The question addressed here is which of 9 crystals of space group F-43m reaches a band gap of 4.1 eV, allowing a deviation of 0.2 eV. Candidates were calculated singly with PW91 in ABINIT. The geometries were taken from an earlier relaxation performed with PBEsol.

For every candidate, the mean atomic mass is known beforehand and given below.

| candidate | mean atomic mass (u) |
|---|---|
| ZnIn4CdO8 | 55 |
| SnSiO4 | 35 |
| TaNb2W | 138 |
| SiCO4 | 17 |
| TaWMo2 | 139 |
| TiSiO4 | 23 |
| SiGeO4 | 27 |
| Ti2TaW | 115 |
| ZnGa4CdO8 | 42 |

The selection is guided by earlier results for crystals of space group F-43m: in these, a higher mean atomic mass mostly goes with a smaller band gap.

For ZnGa4CdO8, the first candidate, the calculated band gap is 2.1 eV.

As the result falls short of the target, the search moves to a lower mean atomic mass. The next candidate, SiCO4 (17 u), yields 5.9 eV.

Linear estimate from the last two points: target at a mean atomic mass of about 29 u. Closest remaining candidate: SiGeO4, at 27 u. Result: 4.3 eV.

The result falls within the tolerance, so this crystal is the one that was looked for, and the search ends after three runs.